## Looking through crystals that contain calcium for the elastic constant C11 we are after

Take 13 crystals that contain calcium. We look for an elastic constant C11 of 78 GPa, with a tolerance of 10 GPa. We calculate one crystal after another with PBEsol in the unnamed code.

From earlier calculations, we already know the volume per atom of each candidate. Here they are.

```json
[
  {"candidate": "CaRh2O6", "structure": "P-31m", "volume per atom (Å³)": 12.36},
  {"candidate": "Ca2MgO3", "structure": "P-3m1", "volume per atom (Å³)": 12.12},
  {"candidate": "CaSn3Se3S", "structure": "Pm-3m", "volume per atom (Å³)": 25.51},
  {"candidate": "SrCaHf2O6", "structure": "Fm-3m", "volume per atom (Å³)": 13.68},
  {"candidate": "Ca6AuSiN2", "structure": "Fm-3m", "volume per atom (Å³)": 21.55},
  {"candidate": "SrCaTi2O6", "structure": "P4/mmm", "volume per atom (Å³)": 11.56},
  {"candidate": "Ca2LaRuO6", "structure": "R-3", "volume per atom (Å³)": 13.79},
  {"candidate": "CaAl2Te4", "structure": "P-42m", "volume per atom (Å³)": 35.83},
  {"candidate": "CaGe3Se2S2", "structure": "P4/mmm", "volume per atom (Å³)": 21.39},
  {"candidate": "Ba2CaWO6", "structure": "I4/m", "volume per atom (Å³)": 14.55},
  {"candidate": "CaGaInTe4", "structure": "I-4", "volume per atom (Å³)": 32.03},
  {"candidate": "CaSn3S4", "structure": "Pm-3m", "volume per atom (Å³)": 23.42},
  {"candidate": "CaCuO2", "structure": "P4/mmm", "volume per atom (Å³)": 11.47}
]
```

For crystals that contain calcium, a larger volume per atom mostly goes with a lower elastic constant C11. That is what earlier results show. So it guides which candidate we pick.

We start with SrCaTi2O6. The result is 356 GPa. That is too high. So we want a crystal whose volume per atom is larger. We take CaGaInTe4, with a volume per atom of 32.03 Å³. It gives 56 GPa. Too low. We move to CaSn3Se3S, whose volume per atom is smaller at 25.51 Å³. That gives 140 GPa. Let me write down the range: 25.51 Å³ to 32.03 Å³. That is where the volume per atom of the crystal we want should fall, given the rule and the results so far. Next to it go the untried candidates. None of them fits inside the range. The search closes after three runs, with CaGaInTe4 nearest at 56 GPa.